In this section I look for the thickness of a film with (111) faces that brings the surface energy of CoSi2 (fluorite) to 1.515 J/m², within 0.009 J/m², with calculations done in SevenNet at the SevenNet-l3i5 level. Only the settings 6.1, 9.2, 12.3 and 15.3 Å were available for the runs.

The first run, at 12.3 Å, gives 1.344 J/m².

Because the value is too low and the direction is not yet known, the next run was made at 15.3 Å, and it gives 1.336 J/m².

Because the last step was in the wrong direction, 6.1 Å, on the opposite side, was tried next, and it gives 1.511 J/m².

Since this result lies within the tolerance, the search was complete after three runs.